The question addressed here is at which pressure the lattice parameter a of Ca2ScNbO6 (P4/mmm) comes to 4.0169 Å, allowing a deviation of 0.0020 Å. Calculations with vdW-DF, run in SIESTA 5.4.2, are used to answer it. Calculations in this data set can be run only at 0, 1.5, 3 and 4.5 GPa, and no intermediate settings are available.

Starting at 3 GPa, the value obtained is 4.0290 Å. The result up to here was too high. Given that pressure usually shortens the lattice parameters, the appropriate next setting was 4.5 GPa, and it gave 4.0171 Å. That result lies close enough to the target of 4.0169 Å, and no further runs were needed.